The question is at which biaxial strain in the (001) plane the density of Ba3ZrHf2O9 (P4/mmm) reaches 7.44 g/cm³, within 0.01 g/cm³. Calculations with PET-OMat-S in UPET 0.3.1 answer it. Calculations are available only at -0.5, 0, +0.5 and +1 %, so the answer must be chosen from these settings.

In the first run, at +0.5 %, the value obtained is 7.38 g/cm³. It is known that stretching a crystal usually lowers its density. The present value is too low, so the search moves to 0 % and obtains 7.44 g/cm³. With this result inside the tolerance, the search stops.